## Finding the share of Sc replaced by Al at which Sc3InN4 (R-3m) reaches a chosen lattice parameter a

Calculations with PBEsol in VASP 6.6.1 are used to find out which share of Sc replaced by Al brings the lattice parameter a of Sc3InN4 (R-3m) to 3.06 Å, to within 0.01 Å. Only a fixed set of settings is available for the runs, namely 0, 33.3, 66.7, 83.3 and 100 %.

The first run, at 0 %, gives 3.21 Å. Since the first result was too high and it came from the setting at the very end of the range, the search had to move in the only direction left. This led to 33.3 %, which gave 3.13 Å.

A straight line through the last two runs reaches the target at about 62 %. The nearest setting available is 66.7 %, which gives 3.05 Å. This is within the tolerance of the target, so the search ends here.

For reference, the runs described so far are summarised below in the order in which they were done.

| share replaced (%) | a (Å) |
|---|---|
| 0 | 3.21 |
| 33.3 | 3.13 |
| 66.7 | 3.05 |